At which pressure does the mean nearest-neighbour distance of V3Si (Pm-3n) reach 2.406 Å, within 0.002 Å? Calculations with PET-OMat-S in UPET 0.3.1 answer this. Runs could be performed at 0, 3, 6, 9 and 12 GPa and at no other settings.

The first run, at 0 GPa, gives 2.420 Å.

Here the value was too high, and pressure usually brings the atoms closer together. The next setting chosen on that basis was 6 GPa, giving 2.395 Å.

Drawing a straight line through the last two results puts the target near 3.4 GPa, so the next run is at 3 GPa, the closest setting available. It gives 2.407 Å.

That result is within the tolerance, and no further runs were needed.

All of the runs just described appear in the table below, arranged in the order they were performed.

| pressure (GPa) | mean nearest-neighbour distance (Å) |
|---|---|
| 0 | 2.420 |
| 6 | 2.395 |
| 3 | 2.407 |